**Targeting a given minimum direct gap within crystals that contain indium**

Which of 15 crystals that contain indium reaches a minimum direct gap of 3.471 eV, to within 0.100 eV? Candidates are calculated in turn with HSE03 in VASP. The calculations rest on structures relaxed earlier with PBE. For all candidates, the mean atomic mass is available beforehand:

| candidate | structure | mean atomic mass (u) |
|---|---|---|
| Ga2In3P5 | I-4m2 | 63.88 |
| Rb3InO2 | R-3c | 67.20 |
| La2ScInO6 | P4/mmm | 53.36 |
| ScGa2InO6 | P-3m1 | 39.52 |
| Ga3In2P5 | R3m | 59.37 |
| Ga2In3As5 | I-4m2 | 85.85 |
| LuGa2InO6 | R3 | 52.52 |
| Ga3InAs3P | Pmm2 | 72.47 |
| InB2N3 | Cm | 29.74 |
| Ga2InAs2P | P3m1 | 72.51 |
| In3SbP2 | I-4m2 | 88.03 |
| AlIn3As4 | P3m1 | 83.89 |
| AlIn5N6 | P31m | 57.09 |
| Na2InCuP2 | P-4m2 | 47.72 |
| Sc2InN3 | I4/mmm | 41.13 |

Earlier results for crystals that contain indium show that those with a higher mean atomic mass mostly have a smaller minimum direct gap, and this guides the choice of candidates.

1. Calculation starts with Ga2In3P5, whose minimum direct gap comes out at 1.376 eV.
2. This is too low, so a crystal with a lower mean atomic mass is next: ScGa2InO6, with 39.52 u. It gives 3.410 eV.

This is the crystal that matches 3.471 eV, found after two runs.